The aim of this search is to identify, among 11 sheets that contain selenium, one whose electron affinity equals 4.7 eV to within 0.1 eV. Each candidate was calculated individually with VASP at the r2SCAN+rVV10 level.

For reference, the values of band gap obtained in earlier calculations are summarised below for all candidates.

```
candidate           form  band gap (eV)
Ge2Bi2Se5   single layer          0.854
SnSe2           2 layers          0.995
WMoSe4      single layer          1.594
PtSnSe2S2       3 layers          1.183
MoSe2           5 layers          1.051
GeSe            2 layers          1.450
PtTeSe      single layer          0.648
AgBiP2Se6       2 layers          1.772
Sb4Te3Se3       2 layers          0.326
Zr2HfSnSe8  single layer          0.493
Ge4TeSe3    single layer          1.323
```

For sheets that contain selenium, earlier calculations indicate that the electron affinity is mostly smaller where the band gap is larger. This relation informed the order in which candidates were examined.

For Ge4TeSe3, taken first, the result is 3.3 eV. As the result falls short of the target, we turned to Zr2HfSnSe8, whose band gap is smaller (0.493 eV). The calculated value is 5.6 eV. The last two results, connected by a straight line, point to a band gap of around 0.818 eV. Of those remaining, Ge2Bi2Se5 lies nearest at 0.854 eV and yields 4.8 eV. Its value matches the target of 4.7 eV within the tolerance, so this is the crystal being looked for.